Using the unnamed code and PBE, we search for the biaxial strain in the (11-20) plane at which CoCuSbP (P3m1) reaches a density of 7.20 g/cm³ within 0.01 g/cm³. Calculations are available only at the following settings: -1, 0, +1 and +2 %.

At 0 %, the first result is 7.13 g/cm³.

The value so far is too low. Because stretching a crystal usually lowers its density, the next setting should lie on the side this indicates, so we try −1 %. It gives 7.20 g/cm³. Here the result meets the target within the tolerance, and the search is complete after two runs.